Calculations with G0W0@PBE in ABINIT are carried out at several values of the biaxial strain in the (0001) plane until the minimum direct gap of RbPb2PBr2 (P-6m2) lies within 0.020 eV of 0.810 eV. The crystal structures had previously been relaxed with PBE. The settings open to calculation are restricted to -2, -1, 0, +1 and +2 %.

The search begins at +1 %, which gives 0.557 eV. The value falls short of the target. As one run does not reveal the direction, +2 % is tried next, giving 0.454 eV. A straight line through the last two runs reaches the target at about -1.5 %. The nearest available setting, -1 %, gives 0.735 eV. From the last two runs, a linear estimate puts the target at about -1.8 %. At -2 %, the nearest setting to this, the result is 0.822 eV. This falls within the tolerance of the target, so the search ends.

The runs described above are listed below in the order in which they were carried out.

```
strain (%),minimum direct gap (eV)
1,0.557
2,0.454
-1,0.735
-2,0.822
```